The lattice parameter a of CoNi2RuSi8 (R3m) is to be brought to 3.7413 Å, within 0.0030 Å, by adjusting the pressure. Each run is a PET-MAD-S 1.6 calculation in UPET. Results can be obtained at 0, 2, 4, 6 and 8 GPa and at no other setting.

Starting at 6 GPa, one obtains 3.7538 Å.

Given that pressure usually shortens the lattice parameters, a value that is too high points towards 8 GPa. The run at that setting gives 3.7405 Å.

This falls within the tolerance of the target, so the search ends.